Finding the strain along [110] under uniaxial stress at which PbS (rock salt) reaches a target density

We search for the strain along [110] under uniaxial stress at which the density of PbS (rock salt) equals 7.330 g/cm³ within 0.006 g/cm³, using PBE in VASP. Runs can only be done at 0, +1.5, +3 and +4.5 %. Nothing in between is available.

The first run, at +4.5 %, gives 7.206 g/cm³. The value so far is too low. Since stretching a crystal usually lowers its density, the next run moves to +3 %, which gives 7.246 g/cm³. From a linear estimate through the last two points, the target lies near −0.1 %. The closest available setting, 0 %, yields 7.330 g/cm³. This lies within the tolerance, and the search ends.

All runs from this section appear below in the order of calculation.

```
strain (%)	density (g/cm³)
4.5	7.206
3	7.246
0	7.330
```